Calculations with PBEsol in VASP 6.6.1 are used to find out which strain along [010] under uniaxial stress brings the volume per atom of Ge2N2O (Cmc2_1) to 13.753 Å³, to within 0.020 Å³. It should be kept in mind that runs are possible only at -2, -1, 0, +1 and +2 %.

A first run is made at 0 %, and it gives 13.846 Å³. The current result is too high. From physics it is known that stretching a crystal usually gives it more volume. Following this, the next run used -1 % and gave 13.745 Å³. With this value inside the tolerance, the search is finished.